## Selecting among crystals that contain aluminium by volume per atom

Calculations with VASP at the PBE+U level are applied to 11 crystals that contain aluminium, one at a time, to find a crystal whose volume per atom is 13.39 Å³ within 0.50 Å³. For all candidates the mean atomic mass is available in advance, as the following table shows.

| candidate | structure | mean atomic mass (u) |
|---|---|---|
| Al2Co2O5 | P6_3/mmc | 28.0 |
| EuAl6InCu5 | Imm2 | 57.4 |
| Eu2AlAu2 | P4/mbm | 145.0 |
| Eu2Al3Cd6 | R-3c | 96.3 |
| Gd6Al23B | I4/mmm | 52.5 |
| Gd2Al7Ga3 | P6_322 | 59.4 |
| NaMnAlF6 | P321 | 24.3 |
| Gd3AlCdS7 | P6_3 | 69.6 |
| EuAlCu | Amm2 | 80.8 |
| Sr2AlNiO5 | Ima2 | 37.9 |
| Sr2Al3NiO8 | P2_1 | 31.6 |

Earlier results for crystals that contain aluminium point to a common trend: where the mean atomic mass is higher, the volume per atom is mostly larger as well. This relation guided the choice of candidates.

1. The first calculation, for Gd6Al23B, returns 18.97 Å³.
2. The value lies above the target, which points to a candidate whose mean atomic mass is lower. For NaMnAlF6, with 24.3 u, the result is 12.50 Å³.
3. On a linear estimate from the two latest results, the target corresponds to a mean atomic mass of roughly 28.2 u, so Al2Co2O5 (28.0 u), the closest of those left, is calculated next and yields 10.53 Å³.
4. Contrary to the guiding rule, the result for Al2Co2O5 lies further from the target, so factors other than the mean atomic mass also play a part. Since the target is undershot, the next candidate is Sr2AlNiO5, whose mean atomic mass is higher at 37.9 u, and it returns 13.40 Å³.

The crystal thus satisfies the requirement, and the search concluded after four runs.